### Finding the pressure that gives Co7Cu2Ag3 (P3m1) a target mean nearest-neighbour distance

The goal is the pressure that brings the mean nearest-neighbour distance of Co7Cu2Ag3 (P3m1) to 2.516 Å, within 0.002 Å. We calculate with EAM in LAMMPS. Runs exist only at the following settings: 0, 2.5, 5 and 10 GPa.

A first run at 0 GPa returns 2.541 Å. Because the value is too high and pressure usually brings the atoms closer together, the search chooses 2.5 GPa next. That run returns 2.528 Å.

A straight line through the two latest runs hits the target at roughly 4.8 GPa. At 5 GPa, the nearest available setting, the result is 2.516 Å. The result is close enough to the target, and no further run is needed.